The question here is at which biaxial strain in the (001) plane the strain normal to the plane of BaZrAl2O6 (P2_1/c) reaches 1.406 %, within 0.300 %. We answer it with rigid-ion Morse calculations in LAMMPS 22 Jul 2025. Runs can be done at -2.4, -1.2, +1.2 and +2.4 %, but not at any setting in between or beyond.

A first calculation at +1.2 % yields -1.294 %.

So far the value is too low. Since a crystal that is stretched in a plane usually gets thinner across it, the next setting to try is -1.2 %, which gives 1.275 %.

This result is close enough, so no further runs are needed.